Among 11 films that contain strontium, we look for one with a surface energy of 0.25 J/m², within 0.04 J/m², calculating each candidate separately with PBEsol in Quantum ESPRESSO 7.5.

For each candidate, the mean nearest-neighbour distance is already available from earlier calculations.

```
candidate       crystal structure   film  mean nearest-neighbour distance (Å)
SrPd2Ge2(100)              I4/mmm  6.6 Å                                2.607
Rb5Sr2Bi3(100)             I4/mmm  5.9 Å                                3.532
BaSrNF(11-20)                 R3m  5.8 Å                                2.434
SrHfO3(100)                I4/mcm  8.6 Å                                2.107
K5Sr2As3(100)              I4/mmm  5.4 Å                                3.184
Sr2CuO3(010)                 Immm  3.9 Å                                2.059
SrFePdGe2(100)              I-4m2  4.2 Å                                2.536
SrSi2(001)                 P4_332  8.1 Å                                2.622
SrNiCuAs2(100)              I-4m2  6.2 Å                                2.492
Sr2AlPd2(100)                Fdd2  7.7 Å                                2.710
BaSrHf2O6(100)              I-42m  8.7 Å                                2.122
```

For films that contain strontium, earlier results suggest that the mean nearest-neighbour distance and the surface energy tend to move in opposite directions. Candidates with a larger mean nearest-neighbour distance are therefore expected to have a lower surface energy.

The first candidate is BaSrNF(11-20), and its surface energy comes out as 0.83 J/m².

Since the value is too high, we turn to K5Sr2As3(100), with a larger mean nearest-neighbour distance of 3.184 Å. The result is 0.29 J/m².

This crystal meets the target within the tolerance, which ends the search after two runs.